# Volume per atom of SiGeSn2O8 (P2/m) and the biaxial strain in the (001) plane required for a given value

At what biaxial strain in the (001) plane does the volume per atom of SiGeSn2O8 (P2/m) reach 10.442 Å³, within 0.010 Å³? Calculations with rigid-ion Morse in LAMMPS are used to answer this. Runs can be performed only at 0, +0.75, +1.5 and +2.25 %.

The first calculation, at 0 %, yields 10.358 Å³.

It is known that stretching a crystal usually gives it more volume. With the current value too low, the appropriate next setting is therefore +0.75 %, giving 10.441 Å³.

That result lies within the tolerance, and the search is complete.